**Finding a crystal with a set static permittivity among crystals with the wurtzite structure**

Goal: find, among 9 crystals with the wurtzite structure, a crystal whose static permittivity is 11.0 give or take 0.1. Method: r2SCAN+D3(BJ)-ATM, code: unnamed code, one crystal per run.

The table below lists the minimum direct gap of each candidate, taken from earlier calculations.

| candidate | minimum direct gap (eV) |
|---|---|
| ZnS | 2.83 |
| BN | 9.02 |
| AlP | 2.95 |
| CdS | 1.66 |
| MgS | 4.21 |
| MgTe | 3.24 |
| GaP | 1.77 |
| AlN | 4.94 |
| GaN | 2.39 |

To pick candidates we lean on earlier results for crystals with the wurtzite structure: those with a larger minimum direct gap mostly have a lower static permittivity. The first candidate is AlP. Its static permittivity comes out as 9.5. Too low. The next candidate is GaP, with a smaller minimum direct gap of 1.77 eV, and it gives 11.0. That meets the target of 11.0 within the tolerance, and the search stops here.